**Screening crystals that contain lithium for a target volume per atom**

Which of 13 crystals that contain lithium has a volume per atom of 22.283 Å³ within 0.700 Å³? Volume per atom is calculated one candidate at a time with r2SCAN in the unnamed plane-wave code.

Each candidate with its mean atomic mass, known beforehand:

| candidate | structure | mean atomic mass (u) |
|---|---|---|
| Li2PdS2 | Immm | 36.9 |
| CaLiY6 | P-6m2 | 72.6 |
| LiSbSe2 | P2_1/m | 71.7 |
| LiWAsO6 | Imma | 40.2 |
| LiTi2 | I4/mmm | 34.2 |
| Li6BrClO2 | P4/mmm | 18.9 |
| Li8SeS3O16 | P1 | 17.4 |
| LiSnP | P4/nmm | 52.2 |
| Cs2LiCoF6 | R-3m | 44.6 |
| LiY6Ag | P-6m2 | 81.0 |
| LiGaSiSe4 | I-4 | 60.1 |
| BaLiF3 | cubic perovskite | 40.3 |
| Li4Cd2GeSnS8 | Pm | 43.8 |

Earlier results for crystals that contain lithium show that a higher mean atomic mass mostly goes with a larger volume per atom. This guides the choice of candidates. The first candidate, CaLiY6, gives 32.906 Å³. The result is too high, which points to a lower mean atomic mass. The next candidate is therefore BaLiF3, with a mean atomic mass of 40.3 u, and it gives 12.626 Å³. By a straight line through the last two results, the target lies near a mean atomic mass of 55.7 u. LiSnP, at 52.2 u, comes nearest and gives 22.229 Å³. This crystal is the one looked for, and the search ends here.